A crystal with a volume per atom of 20.6 Å³ within 0.6 Å³ is sought among 9 crystals that contain indium. The calculations, performed one candidate at a time, employ SevenNet-0 in SevenNet. The table below lists the previously known mean atomic mass of each candidate.

```
candidate           mean atomic mass (u)
Li3In (Cu3Au type)                  33.9
La2ScInO6 (P2_1/c)                  53.4
GaIn2As3 (P3m1)                     87.4
In2Ni3Ag (I4mm)                     85.6
Y2GaInO6 (P-6m2)                    45.8
MnInAsSe (R3m)                      80.9
AlGaInN3 (I4mm)                     42.3
GaInN2 (Pm)                         53.1
GaIn4As4P (Imm2)                    86.0
```

Among crystals that contain indium, previous calculations indicate that a higher mean atomic mass generally accompanies a larger volume per atom, and the selection is made accordingly.

For the first candidate, GaIn2As3, the calculation yields 27.7 Å³. With the result too high, La2ScInO6 is selected for its lower mean atomic mass (53.4 u). Its calculated value is 14.0 Å³. The value lies below the target. The next candidate, In2Ni3Ag, has a higher mean atomic mass of 85.6 u and gives 16.3 Å³. The result being too low, the search proceeds to GaIn4As4P, whose mean atomic mass of 86.0 u is higher. It returns 27.6 Å³. The search thus closes without a result. Within the framework of the guiding rule, the results indicate that the wanted crystal should have a mean atomic mass from 85.6 u to 86.0 u, a range that contains none of the untried candidates. The closest result, obtained for In2Ni3Ag, was 16.3 Å³.